Which of 13 crystals that contain calcium has a formation energy of -0.68 eV/atom, within 0.10 eV/atom? The formation energy is calculated with PBEsol in ABINIT 10.8.3 for one candidate at a time. From earlier calculations, the volumes per atom of the candidates are as follows.

```json
[
  {"candidate": "Ca2TiSnO6 (I4/m)", "volume per atom (Å³)": 11.8},
  {"candidate": "Ca2Ge (antifluorite)", "volume per atom (Å³)": 30.0},
  {"candidate": "CaSi2 (R-3m)", "volume per atom (Å³)": 21.2},
  {"candidate": "CaMgO2 (R-3m)", "volume per atom (Å³)": 11.4},
  {"candidate": "CaBe2P2 (P-3m1)", "volume per atom (Å³)": 15.6},
  {"candidate": "Ca3PCl3 (Pm-3m)", "volume per atom (Å³)": 25.3},
  {"candidate": "CaSi2 (P6/mmm)", "volume per atom (Å³)": 19.7},
  {"candidate": "Ca2MgSe3 (Immm)", "volume per atom (Å³)": 23.6},
  {"candidate": "SrCaH4 (P4/nmm)", "volume per atom (Å³)": 14.5},
  {"candidate": "Ca2LiReO6 (Fm-3m)", "volume per atom (Å³)": 11.1},
  {"candidate": "CaNiBN (P4/nmm)", "volume per atom (Å³)": 11.4},
  {"candidate": "Ca2TaGaO6 (I4/m)", "volume per atom (Å³)": 11.4},
  {"candidate": "CaPb2Bi2 (P-3m1)", "volume per atom (Å³)": 34.8}
]
```

Among crystals that contain calcium, a larger volume per atom has mostly gone together with a higher formation energy in earlier results, and the choice of candidates follows this trend.

The first candidate is Ca2TiSnO6, whose formation energy comes out as -2.74 eV/atom. Too low a result calls for a larger volume per atom. The choice falls on Ca2Ge, whose volume per atom is 30.0 Å³, and it gives -0.62 eV/atom. The value matches -0.68 eV/atom within the tolerance, so this is the crystal sought.